Calculations with PET-OMAD-S in UPET 0.3.1, one candidate at a time, are used to find which of 11 crystals of space group P4/mmm has a Debye temperature of 106.3 K, within 20.0 K.

For each candidate, the volume per atom is available from earlier calculations, as listed here.

| candidate | volume per atom (Å³) |
|---|---|
| CsBi | 37.998 |
| ZrTiC2 | 11.410 |
| LiLaAg2 | 22.922 |
| HfNbCN | 11.252 |
| LuBi2BrO4 | 16.887 |
| Ti2GaCu | 14.441 |
| HfTi | 19.131 |
| Y2BiAs | 27.126 |
| CsPbI2Cl | 43.976 |
| CsHgIBr2 | 36.423 |
| Cs2GaTlCl6 | 29.918 |

Among crystals of space group P4/mmm, a larger volume per atom mostly goes with a lower Debye temperature, according to earlier results. This helps us choose the next candidate.

A calculation for Ti2GaCu comes first and yields 351.2 K.

We are above the target, so we move to Y2BiAs, with a larger volume per atom of 27.126 Å³. Its result is 258.8 K.

The result is above the target. The next candidate should have a larger volume per atom, so we take CsHgIBr2 (36.423 Å³) and obtain 140.3 K.

From a straight line through the last two results we estimate a volume per atom of 39.090 Å³. The nearest candidate left is CsBi, with 37.998 Å³, giving 152.5 K.

This goes against our rule of thumb: CsBi lies further from the target. Clearly the volume per atom does not decide everything, and the search goes on. Since the value is too high, we look for a larger volume per atom. CsPbI2Cl, at 43.976 Å³, gives 111.6 K.

That matches the target of 106.3 K, and the search is complete.